## Picking one of the crystals of three elements by its elastic constant C33

The task was to find a crystal with an elastic constant C33 of 141.8 GPa, within 9.0 GPa, among 9 crystals of three elements. Calculations used MACE-MPA-0 in MACE, one crystal after another. We started from earlier results. The table gives the volume per atom for each candidate.

<table>
<tr><th>candidate</th><th>structure</th><th>volume per atom (Å³)</th></tr>
<tr><td>Al2CoAg</td><td>P4mm</td><td>14.4</td></tr>
<tr><td>FeAuIr6</td><td>P4/mmm</td><td>14.6</td></tr>
<tr><td>PtRuW6</td><td>P4/mmm</td><td>15.6</td></tr>
<tr><td>In8AsP7</td><td>R3</td><td>24.8</td></tr>
<tr><td>Mg2Zn5O7</td><td>R3m</td><td>12.4</td></tr>
<tr><td>SiGe3Sn2</td><td>P3m1</td><td>26.4</td></tr>
<tr><td>Mn2TeSe</td><td>R3m</td><td>29.5</td></tr>
<tr><td>Mg6CdS7</td><td>R-3m</td><td>18.2</td></tr>
<tr><td>TiRuO4</td><td>I4_1md</td><td>10.8</td></tr>
</table>

Earlier results for crystals of three elements showed a pattern. Those with a larger volume per atom mostly had a lower elastic constant C33. This guided the choice. The first candidate was PtRuW6. Its elastic constant C33 came out as 304.6 GPa. The result was above the target. We chose In8AsP7, whose volume per atom was larger at 24.8 Å³. It gave 88.5 GPa. Below the target. A crystal with a smaller volume per atom was needed. We took Mg6CdS7 (18.2 Å³), which gave 134.1 GPa. The target was met by Mg6CdS7, at 134.1 GPa. That took three runs in all.